# A target effective hole mass among crystals of two elements

The task is to find which of 9 crystals of two elements has an effective hole mass of 0.56 mₑ, give or take 0.04 mₑ. Each candidate is calculated in turn with revPBE, using SIESTA.

Earlier calculations already provide the band gap of each candidate, as listed below.

| candidate | structure | band gap (eV) |
|---|---|---|
| SiC | zinc blende | 1.43 |
| MgTe | wurtzite | 2.50 |
| ZrO2 | rutile | 3.48 |
| AlP | zinc blende | 1.72 |
| InP | zinc blende | 0.45 |
| BP | zinc blende | 1.39 |
| TiO2 | P2_1/c | 2.32 |
| InP | wurtzite | 0.46 |
| Al4C3 | R-3m | 1.30 |

The choice of candidates is guided by what earlier results show for crystals of two elements: a larger band gap usually comes with a larger effective hole mass.

We start with BP. Its effective hole mass is 0.28 mₑ. This is too low, so the next candidate should have a larger band gap: AlP, with 1.72 eV. It gives 0.35 mₑ. Joining the last two results with a straight line points to a band gap near 2.71 eV. The closest remaining candidate is MgTe, at 2.50 eV, which yields 0.48 mₑ. The result is below the target. Turning to a crystal with a larger band gap, we pick ZrO2 (3.48 eV) and get 2.25 mₑ. After four runs, the search comes up empty. The results point to a band gap somewhere between 2.50 eV and 3.48 eV for the wanted crystal, but no remaining candidate has one there. The nearest was MgTe, at 0.48 mₑ.